Using UPET with PET-OMAD-S, we search for the biaxial strain in the (010) plane at which the volume per atom of Ga2InSbP2 (Imm2) equals 24.16 Å³ to within 0.02 Å³. Keep in mind that runs are possible at 0, +0.5, +1 and +1.5 % and at no other settings.

We begin at +0.5 %, which gives 24.32 Å³.

The result is too high. Physics helps with the next choice here: stretching a crystal usually gives it more volume. Following this, we move to 0 %, which gives 24.16 Å³. With 24.16 Å³ at 0 %, the target of 24.16 Å³ is met. This took two runs in all.